**Target maximum atomic spin moment among films that contain iron**

The aim is to find which of 8 films that contain iron has a maximum atomic spin moment of 2.371 μB, within 0.030 μB. The maximum atomic spin moment is calculated with PBE in FLEUR, one candidate at a time. Structural relaxation preceded these calculations and was done with LDA. Each candidate's density of states near the Fermi level, as obtained in earlier calculations, is given in the table.

| candidate | crystal structure | film | DOS within 0.2 eV of the Fermi level (states/eV per atom) |
|---|---|---|---|
| Fe2Ni(10-10) | – | 10 Å, Fe at the surface | 1.152 |
| FeCo(110) | – | 12 Å, Fe at the surface | 0.654 |
| FeCoNi(100) | – | 12 Å, Co at the surface | 1.198 |
| Fe2Co3Pt(110) | – | 12 Å, Pt at the surface | 0.790 |
| FeNi2Pt(110) | Pmmm | 8.3 Å | 1.066 |
| FeNi(0001) | – | 8 Å, Fe at the surface | 1.099 |
| Fe2CoNi(110) | P4/mmm | 8.1 Å | 0.800 |
| Al2Fe4Ni3(10-10) | – | 10 Å, Al at the surface | 0.959 |

Earlier results for films that contain iron show that those with a higher density of states near the Fermi level mostly have a smaller maximum atomic spin moment, which guides the choice.

1. First, FeNi2Pt(110) is calculated: 2.958 μB.
2. Since the value exceeds the target, FeCoNi(100) follows, with a higher density of states near the Fermi level (1.198 states/eV per atom) and a result of 2.111 μB.
3. A linear estimate from the last two results gives a density of states near the Fermi level of about 1.157 states/eV per atom. The closest remaining candidate, Fe2Ni(10-10) at 1.152 states/eV per atom, yields 2.656 μB.

The search closes without a hit. Its rule and the data so far call for a density of states near the Fermi level in the range 1.152 states/eV per atom to 1.198 states/eV per atom to reach 2.371 μB. No untried candidate lies in that range. The best result, from three runs, was 2.111 μB for FeCoNi(100).